One at a time, 9 crystals that contain beryllium are calculated with SevenNet-0 in SevenNet 0.13.0 until one has a maximum zone-centre phonon frequency without LO shift of 426.3 cm⁻¹, within 10.0 cm⁻¹. Each candidate comes with a known mean atomic mass, listed below.

```
candidate,mean atomic mass (u)
Ca2BeF6 (Immm),23
BeGa2P2S (P-6m2),40
BeCu3O4 (P-43m),33
BeFeCoSi (F-43m),38
Be7HgTe8 (Pm),80
BeGaPt2 (Heusler),117
ZnBeS2 (I-42d),35
Be3HgS4 (Cm),44
BeGeN2 (I-42d),27
```

In earlier results for crystals that contain beryllium, mean atomic mass and maximum zone-centre phonon frequency without LO shift mostly move in opposite directions, a higher mean atomic mass coming with lower values of maximum zone-centre phonon frequency without LO shift. The next candidate is chosen accordingly.

For BeGeN2, the first candidate, the maximum zone-centre phonon frequency without LO shift is 722.2 cm⁻¹. This is more than the target, which points toward a higher mean atomic mass. Be7HgTe8, with 80 u, gives 462.8 cm⁻¹. The value is too high, so BeGaPt2 is tried next for its higher mean atomic mass of 117 u. It gives 138.3 cm⁻¹. Of all three runs, the one closest to the goal was that of Be7HgTe8, at 462.8 cm⁻¹. By the results so far and the guiding rule, the crystal sought should have a mean atomic mass between 80 u and 117 u, yet no candidate still untried lies there, and the search ends.